## Determination of the strain along [110] under uniaxial stress that yields a target volume per atom in TiZn2Pd (Heusler)

The question addressed here is at which strain along [110] under uniaxial stress the volume per atom of TiZn2Pd (Heusler) reaches 14.096 Å³, within 0.005 Å³. It is answered by PBEsol calculations in VASP. The available runs are restricted to 0, +0.8, +1.6 and +2.4 %, and no intermediate settings can be computed.

The first run, at +1.6 %, gives 14.161 Å³. The current value is too high. It is known that stretching a crystal usually gives it more volume. The search therefore moves to 0 %, which yields 14.094 Å³. With this result inside the tolerance, the search ends. From interpolation between the calculated points, a value of exactly 14.096 Å³ corresponds to about +0.048 %.